For Na3P (P6_3/mmc), we search for the biaxial strain in the (0001) plane at which the mean nearest-neighbour distance equals 2.870 Å within 0.002 Å. All runs use PET-MAD-S 1.6 in UPET. The set of possible settings consists of -2, -1, 0, +1 and +2 % and nothing in between.

We start at 0 % and obtain 2.873 Å.

We know that stretching a crystal usually moves its atoms apart. With the current value too high, this points to -2 %, which yields 2.856 Å.

The runs at -2 % and 0 % bracket the target. We try -1 % in between and obtain 2.865 Å.

The search ends without a match. Settings -1 % and 0 % lie next to each other and enclose the target 2.870 Å, yet both miss the tolerance. We report 0 % as the closest, at 2.873 Å, and estimate by linear interpolation that the target corresponds to about -0.4 %.